The mean nearest-neighbour distance we want: a search through crystals of three elements

Among 12 crystals of three elements, I look for one with a mean nearest-neighbour distance of 2.0394 Å, within 0.0400 Å, calculating one candidate at a time with r2SCAN in VASP. For each candidate, the mean atomic mass is already known. The table gives it.

```
candidate	structure	mean atomic mass (u)
Y2SeO2	I4/mmm	58
AlCuAg2	Pmm2	77
YScO3	Imma	36
LiHgC12	P6/mmm	25
CsAu3S2	P-3m1	131
CoNiPt	I4mm	104
TaNbP2	C2	84
Ba2BeN2	I4/mmm	62
HgPt3O6	Cmmm	88
Zn4SeS3	P-43m	55
MnGaPd2	Heusler	84
InNO4	P3_121	32
```

The choice follows a trend from earlier results for crystals of three elements: a higher mean atomic mass mostly comes with a larger mean nearest-neighbour distance. I start with CsAu3S2, which gives 2.5757 Å. The value is too high. Next is HgPt3O6, with a lower mean atomic mass of 88 u, and it gives 2.0429 Å. This lies within the tolerance, so the search ends with this crystal after two runs.